Task: among 11 crystals that contain tantalum, find one with an elastic constant C44 of 29.6 GPa ± 3.0 GPa. Each candidate is calculated separately with CHGNet 0.3.0 in the chgnet package. The candidates and their volumes per atom, as obtained in earlier calculations:

| candidate | structure | volume per atom (Å³) |
|---|---|---|
| Li2TaSbO6 | R-3 | 10.88 |
| Li2TaNbO6 | R-3 | 11.08 |
| TaVO4 | I-4m2 | 12.71 |
| NaLaTaAlO6 | F-43m | 11.77 |
| Ta3Mo | P4/mmm | 17.62 |
| TaSbO5 | I4mm | 18.96 |
| MgTaO3 | cubic perovskite | 12.88 |
| TaC | rock salt | 11.27 |
| TaN | WC type | 10.92 |
| Ba2TaFeO6 | P4/mmm | 13.90 |
| TiTaO4 | R-3m | 10.02 |

Earlier results for crystals that contain tantalum show that those with a larger volume per atom mostly have a lower elastic constant C44. This guides the choice of candidates. First run: Li2TaNbO6, giving 91.2 GPa. Too high, so next comes a crystal with a larger volume per atom: Ba2TaFeO6, at 13.90 Å³. It gives 62.6 GPa. A straight line through the last two results gives a target volume per atom of about 17.15 Å³. Ta3Mo, at 17.62 Å³, is the closest one left and yields 27.9 GPa. It meets the target 29.6 GPa, and the search ends with this crystal.